For Ta2NbN3 (R32), the biaxial strain in the (0001) plane is sought at which the maximum zone-centre phonon frequency without LO shift equals 562.3 cm⁻¹, within 2.0 cm⁻¹. Calculations with PBEsol, carried out in VASP 6.6.1, provide the answer. Only the settings 0, +1.2, +2.4 and +3.6 % are accessible to calculation.

A first calculation at 0 % yields 582.4 cm⁻¹.

A value that is too high at the extreme setting used first confines the search to one side. Accordingly, the next run is made at +1.2 % and gives 563.2 cm⁻¹. This value lies within the tolerance, so no further runs are needed.